Finding the pressure that gives AlH3 (R-3c) its target band gap

We look for the pressure that gives AlH3 (R-3c) a band gap of 4.554 eV, to within 0.030 eV, using G0W0@PBE in VASP 6.6.1. The structures come from an earlier relaxation with PBE, a different method from the one used here. We can run the calculations only at 0, 1.5, 3 and 4.5 GPa.

We start at 0 GPa and get 4.258 eV.

Since the first run already uses an extreme setting and its value is too low, the search can only move one way. 3 GPa is next and gives 4.702 eV.

A straight line through the last two runs reaches the target at about 2.0 GPa. The nearest available setting is 1.5 GPa, and it gives 4.551 eV.

That is within the tolerance. The search takes three runs in total.